Screening crystals of space group Cm that contain nitrogen for a target band gap

One at a time, candidates from 12 crystals of space group Cm that contain nitrogen are calculated with PBEsol in SIESTA 5.4.2, until one shows a band gap of 2.6 eV within 0.1 eV. The calculations start from structures that had already been relaxed with r2SCAN.

For each candidate, the mean atomic mass is already known:

| candidate | mean atomic mass (u) |
|---|---|
| AlGa7N8 | 39.2 |
| AlGa3InN5 | 42.1 |
| ScAl2B5N8 | 16.6 |
| YSc4AlN6 | 31.6 |
| Y2ScGa2InN6 | 46.8 |
| Ta2Nb2CN3 | 75.2 |
| YSc4GaN6 | 35.2 |
| Sc2AlInN4 | 36.0 |
| Nb2VN3 | 46.5 |
| Sc2GaIn3N6 | 49.0 |
| Ta3NbN5 | 78.4 |
| Al3InN4 | 31.5 |

The choice is guided by a trend seen in earlier results for crystals of space group Cm that contain nitrogen: those with a higher mean atomic mass mostly show a smaller band gap.

First, Sc2GaIn3N6 is calculated. Its band gap is 1.3 eV. The value falls short of the target. Next is Al3InN4, which has a lower mean atomic mass (31.5 u), and it gives 2.6 eV. This is the crystal the search was looking for, found after two runs.